This entry looks for the biaxial strain in its plane at which NbReWS6 (single layer) has an ionisation energy of 5.75 eV, within 0.01 eV. The runs use r2SCAN in VASP 6.6.1. The choice of setting is limited to 0, +1.2, +2.4 and +3.6 %.

Starting at 0 % gives a value of 5.90 eV.

The search began at the end of the range. That first value was too high. So the remaining settings all lie on one side. Next comes +1.2 %, which gives 5.82 eV.

A linear estimate from the last two runs puts the target near +2.3 %. The run is made at +2.4 %, the closest available setting. The result is 5.75 eV.

The search ends here, after three runs. The result is within the tolerance.